## A target bulk modulus among crystals of space group Pm-3m that contain sulfur

The search covers 11 crystals of space group Pm-3m that contain sulfur and looks for a bulk modulus of 90.0 GPa, allowing 2.0 GPa. Candidates are calculated singly with SevenNet-0, using SevenNet 0.13.0. Each candidate's formation energy has been calculated before, and the table below summarizes these results.

```
candidate  formation energy (eV/atom)
LaLu3S4                         -1.90
Lu3ZrS4                         -1.74
Ba3SiS                          -0.71
Lu3PbS4                         -1.42
Mg3ZnS4                         -1.19
Y4P3S                           -1.79
Lu3InS4                         -1.46
Pb4SeS3                         -0.54
Ca3ZnS4                         -1.68
Y4PS3                           -1.98
Pb4Se3S                         -0.56
```

For crystals of space group Pm-3m that contain sulfur, a higher formation energy has mostly been found together with a lower bulk modulus in earlier results. The search uses this to decide which candidate to calculate next. The first candidate is Lu3InS4, whose bulk modulus comes out as 79.1 GPa. With the last result too low, Ca3ZnS4 is chosen next for its lower formation energy of -1.68 eV/atom. Its calculation gives 64.3 GPa. Here the rule of thumb fails: Ca3ZnS4 moves the result away from the target, showing that the formation energy alone does not determine it. The workflow continues with another candidate. Since the result lies below the target, a crystal with a lower formation energy is taken next: Y4PS3, at -1.98 eV/atom, which gives 90.6 GPa. Since the result lies within the tolerance around the target of 90.0 GPa, this crystal is the one sought, and the search is complete.